Crystals that contain barium screened by formation energy

The aim was to find which of 11 crystals that contain barium had a formation energy of -1.800 eV/atom, within 0.100 eV/atom. The formation energy was calculated for one candidate at a time with PBEsol in Quantum ESPRESSO.

Earlier calculations had already given the mean nearest-neighbour distance for every candidate, as shown in the following table.

| candidate | structure | mean nearest-neighbour distance (Å) |
|---|---|---|
| BaNbO3 | P6_3/mmc | 2.1927 |
| BaGa2Si2O8 | P-3 | 1.7349 |
| Ba2AuAs | Heusler | 3.4013 |
| Ba3GeO5 | I4/mcm | 2.1837 |
| Ba2ScBiO6 | Fm-3m | 2.2554 |
| Ba2Hg | I4/mmm | 3.5080 |
| Ba2ScHfO6 | Fm-3m | 2.2409 |
| Ba2YTaO6 | P4/mmm | 2.2056 |
| BaSrTi2O6 | Pm | 2.0633 |
| BaZrS3 | Pnma | 2.6449 |
| BaTiIr6Si4 | P6/mmm | 2.5346 |

The choice of the next candidate was guided by earlier results for crystals that contain barium: in these, a larger mean nearest-neighbour distance was mostly found together with a higher formation energy. The first candidate was BaSrTi2O6, with a formation energy of -3.251 eV/atom. Being too low, this pointed to a crystal with a larger mean nearest-neighbour distance. The choice was BaZrS3, with 2.6449 Å, and it gave -1.902 eV/atom. This was too low, so a crystal with a larger mean nearest-neighbour distance came next: Ba2AuAs, with a mean nearest-neighbour distance of 3.4013 Å. It gave -0.934 eV/atom. The search closed without a result. From the values obtained and the rule that guided the choice of candidates, the mean nearest-neighbour distance sought lay between 2.6449 Å and 3.4013 Å. Of the candidates still untried, none fell between these limits. Among the crystals computed, BaZrS3 was closest, at -1.902 eV/atom.